**Which of the crystals that contain arsenic comes closest to the wanted density**

The question here is which of 10 crystals that contain arsenic has a density of 3.51 g/cm³, within 0.07 g/cm³, where the density is calculated with HSE06 in the unnamed code one candidate at a time. We already have the mean atomic mass for all candidates, and it is listed here.

| candidate | structure | mean atomic mass (u) |
|---|---|---|
| AgAsSeS | R3m | 73.46 |
| AlIn3As4 | P3m1 | 83.89 |
| Al2CuAsS2 | I-4m2 | 42.76 |
| ScZnAsSe | R3m | 66.06 |
| CaCuAs | P6_3/mmc | 59.52 |
| SrTaNiAs2 | I-4m2 | 95.42 |
| Al5Ga3As4N4 | Cm | 43.74 |
| GaAlAs2 | I-42d | 61.64 |
| Al5In3Sb4As4 | Cm | 79.13 |
| Ga4SbAs4N | R3m | 71.43 |

Since earlier results for crystals that contain arsenic show that those with a higher mean atomic mass mostly have a higher density, we let the mean atomic mass guide which candidate comes next.

The first candidate is CaCuAs, and its density comes out as 4.91 g/cm³. Because the result is too high, we choose Al2CuAsS2 next, whose mean atomic mass of 42.76 u is lower. Its value is 3.54 g/cm³. This is the crystal we were looking for, so the search ends here, after two runs.